### Searching crystals of space group R-3m for a crystal of given effective hole mass

Which of 11 crystals of space group R-3m has an effective hole mass of 0.225 mₑ, within 0.020 mₑ? The effective hole mass is computed one candidate at a time with LDA in CP2K.

Previous calculations provide the band gap for each candidate, listed below.

| candidate | band gap (eV) |
|---|---|
| YScAl2N4 | 0.37 |
| MgAl2Se2S2 | 2.13 |
| Ca2SbI | 0.97 |
| Ca2PI | 1.43 |
| NaCoO2 | 0.83 |
| Sc2Al2InN5 | 0.76 |
| NaTlS2 | 0.65 |
| ScAlN2 | 0.59 |
| MnBi2Te2Se2 | 0.42 |
| NaScO2 | 4.05 |
| Ca2AsI | 1.37 |

The choice uses a trend from earlier results for crystals of space group R-3m: where the band gap is larger, the effective hole mass is mostly larger too.

NaScO2 goes first and gives an effective hole mass of 0.972 mₑ. Too high. A smaller band gap should help, so MgAl2Se2S2 (2.13 eV) comes next and yields 1.053 mₑ. MgAl2Se2S2 breaks the rule of thumb and moves away from the target. The band gap isn't everything. Since the value is too high, the next candidate is Ca2PI, whose band gap is smaller (1.43 eV). Result: 0.601 mₑ. Linear estimate: the target sits at a band gap near 0.85 eV. Of the remaining candidates, NaCoO2 (0.83 eV) is closest, giving 4.821 mₑ. That went against the rule of thumb: NaCoO2 is further from the target, so more than the band gap matters. Since the value is too high, the next candidate is MnBi2Te2Se2, whose band gap is smaller (0.42 eV). Result: 0.213 mₑ. That is the one, so no further candidates need to be checked.